I am searching 13 nitrogen-doped crystals that contain oxygen for a gap between filled and empty levels of 2.4 eV, within 0.1 eV, calculating one candidate at a time with HSE06 in the unnamed plane-wave code. The distance to the site's neighbours for every candidate is known from previous runs. Here they are:

| candidate | crystal structure | defect | mean distance to neighbours (Å) |
|---|---|---|---|
| MgVO3 | Cmcm | N-doped, cell of 40 atoms | 1.5663 |
| Ba2LaTaO6 | R-3 | N-doped, cell of 30 atoms | 2.0814 |
| CaV2O5 | Pmmn | N-doped, cell of 32 atoms | 1.5685 |
| InAgSe2O8 | C2/m | N-doped, cell of 48 atoms | 1.7006 |
| Ba3SnO | Pm-3m | N-doped, cell of 40 atoms | 2.6905 |
| Na3InP2O8 | C2/m | N-doped, cell of 42 atoms | 1.6469 |
| Ba2LaRuO6 | P-1 | N-doped, cell of 40 atoms | 1.6367 |
| KNbO3 | Amm2 | N-doped, cell of 40 atoms | 2.0466 |
| La2MgHfO6 | P2_1/c | N-doped, cell of 40 atoms | 2.1509 |
| SrRuTeO6 | P312 | N-doped, cell of 27 atoms | 1.9121 |
| GdTaO4 | C2/c | N-doped, cell of 24 atoms | 1.9418 |
| BaGeB2O6 | R-3 | N-doped, cell of 40 atoms | 1.4295 |
| Mg2VO3 | Immm | N-doped, cell of 36 atoms | 2.0843 |

Earlier results for nitrogen-doped crystals that contain oxygen show that those with a larger distance to the site's neighbours mostly have a smaller gap between filled and empty levels. I use this to choose the next candidate.

Candidate 1 is N-doped KNbO3. Result: 1.9 eV.

That is too low, so next is a crystal with a smaller distance to the site's neighbours: N-doped GdTaO4, at 1.9418 Å. It gives 2.4 eV.

That matches 2.4 eV within tolerance, so I have my crystal.